**Band gap of CdSe (zinc blende) as a function of thickness of a film with (110) faces**

The band gap of CdSe (zinc blende) depends on the thickness of a film with (110) faces. The setting at which it reaches 2.6 eV, within 0.1 eV, is located here by calculations with GLLB-SC in GPAW 26.7.0. These calculations start from structures that had been relaxed with PBEsol. The available settings are restricted to 4.3, 8.6, 12.9 and 17.2 Å, and no intermediate values can be computed.

A first calculation at 12.9 Å yields 2.2 eV.

Being too low, this value calls for a second run, since the direction of change cannot be inferred from one result. At 4.3 Å the value is 3.4 eV.

The target lies between the results at 4.3 Å and 12.9 Å, so the next run is at 8.6 Å, between the two. It gives 2.6 eV.

This result agrees with the target of 2.6 eV within the tolerance, and the search ends after three runs.